## Finding the biaxial strain in the (100) plane at which Ag2CO3 (P2_1/m) reaches the wanted density

Goal: the biaxial strain in the (100) plane at which the density of Ag2CO3 (P2_1/m) reaches 5.889 g/cm³, within 0.020 g/cm³. Calculations with PBEsol in the unnamed plane-wave code answer this. At present, runs can be done only at 0, +1.5, +3 and +4.5 %.

The first run, at 0 %, gives 6.180 g/cm³. It is known that stretching a crystal usually lowers its density. With the value too high, the next setting is +1.5 %, and it gives 6.096 g/cm³. A straight line through the last two results meets the target at about +5.2 %, so we run at the nearest available setting, +4.5 %, and get 5.876 g/cm³. The result meets the target of 5.889 g/cm³ within tolerance, and the search is complete.